## Finding the strain along [100] under uniaxial stress that gives CuBiSCl2 (Cmcm) a target uniaxial stress

We look for the strain along [100] under uniaxial stress that brings the uniaxial stress of CuBiSCl2 (Cmcm) to 0.874 GPa, with a tolerance of 0.090 GPa. Each run uses LDA in CP2K. You can run the calculation only at -2, -1, +1 and +2 %.

The search begins at +1 %, which gives 0.434 GPa.

So far the result is too low. We know that more stretching needs more tensile stress. This tells us which side to search, and the next run uses +2 %, which gives 0.865 GPa.

With this result the search is complete.